### Target effective hole mass of SeC2S2N2 (Pnma): determination of the pressure

Target: an effective hole mass of 1.94 mₑ for SeC2S2N2 (Pnma), within 0.02 mₑ, set by pressure. Runs use r2SCAN+D3(BJ) in the unnamed code. Settings other than 0, 0.5, 1 and 1.5 GPa are not available.

Starting at 0 GPa gives 2.26 mₑ. The first run used an extreme setting and gave a value that is too high, which leaves settings on one side only. The next is 0.5 GPa, giving 2.07 mₑ. A straight line through the last two runs reaches the target at about 0.84 GPa. The nearest available setting, 1 GPa, gives 1.94 mₑ. The result is within the tolerance, so the search stops here, after three runs.